We looked among 10 crystals that contain phosphorus for one whose bulk modulus came to 72 GPa, within 3 GPa, calculating one candidate after another with SevenNet-l3i5 in SevenNet. Earlier calculations had already given the formation energy of each candidate, as listed below.

| candidate | formation energy (eV/atom) |
|---|---|
| Cr6As5P (R32) | -0.271 |
| Al3Ga2In2P7 (I-4m2) | -0.459 |
| MnCoP (P-62m) | -0.627 |
| AlGa5P3N3 (Cm) | -0.321 |
| Ga3In2P5 (R3m) | -0.310 |
| Sr2NiCuP2 (P-6m2) | -0.841 |
| AlGaIn4Bi4P2 (C222) | -0.013 |
| SrZrNi4P4 (C2/m) | -0.838 |
| In3AgP2Te2 (P-4m2) | -0.249 |
| In2SbP (P-4m2) | -0.158 |

The choice of candidates drew on a pattern seen earlier in crystals that contain phosphorus: where the formation energy was higher, the bulk modulus was mostly lower. The search began with Ga3In2P5, which gave 61 GPa. The result fell short, so a crystal with a lower formation energy came next. Al3Ga2In2P7, at -0.459 eV/atom, gave 70 GPa. The match was close enough to 72 GPa, and the search among the crystals ended with this one.